## Target band gap for AlGaO3 (R-3): search over thickness of a film with (0001) faces

For AlGaO3 (R-3), the thickness of a film with (0001) faces is varied until the band gap comes to 2.678 eV within 0.040 eV. Runs use GPAW 26.7.0 with PBEsol. Before these calculations, each structure was relaxed with PBE. Calculations can be run at 4.5, 8.9, 13.4 and 17.9 Å and at no other settings.

At 17.9 Å, the first calculation gives 3.565 eV. Result of the first run, at the edge of the range: too high. The search therefore moves to the only side left and runs 13.4 Å, obtaining 3.534 eV. The direction was right but the step too short. Going further, to 8.9 Å, gives 3.481 eV. The last step moved toward the target without reaching it. At 4.5 Å, further on, the result is 2.686 eV. This is within the tolerance, so the search ends.

All runs from the steps above are collected here in the order of execution.

```json
[
  {"thickness (Å)": 17.9, "band gap (eV)": 3.565},
  {"thickness (Å)": 13.4, "band gap (eV)": 3.534},
  {"thickness (Å)": 8.9, "band gap (eV)": 3.481},
  {"thickness (Å)": 4.5, "band gap (eV)": 2.686}
]
```